Which of 11 crystals of space group Cmmm has a density of 6.664 g/cm³, within 0.100 g/cm³? The density is calculated for one candidate at a time, with PBE in VASP 6.6.1. Each candidate is listed here with its mean atomic mass, which needs no new calculation.

```
candidate	mean atomic mass (u)
Cd4Se	105.72
C4N	12.41
Zn2GeN3	40.90
AgSi2	54.68
BaAl2B4	33.50
Ho3N	127.20
Mg3Se4	55.54
ZnSe7	77.27
ZrF3	37.05
Ta4Ga	158.70
TaAlO4	45.32
```

Earlier results for crystals of space group Cmmm show that those with a higher mean atomic mass mostly have a higher density. This guides the choice of candidates.

First in line is AgSi2, with a calculated value of 3.667 g/cm³. This is too low, so a crystal with a higher mean atomic mass is tried next: Cd4Se, whose mean atomic mass is 105.72 u. It gives 6.541 g/cm³. The value falls short of the target, so the next choice is Ho3N, whose mean atomic mass is higher at 127.20 u. Its result is 6.695 g/cm³. The result is close enough to 6.664 g/cm³, so this crystal is the one the search was looking for.